# Screening crystals that contain vanadium by longitudinal speed of sound

The search looks among 12 crystals that contain vanadium for one with a longitudinal speed of sound of 6.58 km/s ± 0.10 km/s. Candidates are calculated one by one with SevenNet-l3i5 in SevenNet. Known values of mean atomic mass for all candidates:

| candidate | structure | mean atomic mass (u) |
|---|---|---|
| VFeIrGe | F-43m | 93 |
| NbVSi3C5 | P3m1 | 29 |
| VInSi2O8 | I-4m2 | 29 |
| V6AlAs | Pm-3 | 51 |
| VW2N3 | R32 | 77 |
| TaNbVC3 | I4mm | 60 |
| Hf3V2N5 | Immm | 71 |
| HfTiV2O8 | Immm | 38 |
| VCo3N | Pm-3m | 48 |
| ZrVN2 | P-3m1 | 43 |
| HfV2MoN4 | P2/m | 54 |
| ZrHfVN3 | Imm2 | 60 |

The search draws on a trend seen earlier for crystals that contain vanadium: a higher mean atomic mass mostly comes with a lower longitudinal speed of sound. We start with VFeIrGe: 4.75 km/s. Since the value is below the target, the next candidate has a lower mean atomic mass: ZrHfVN3 at 60 u, giving 6.55 km/s. The search therefore ends: this is the crystal sought.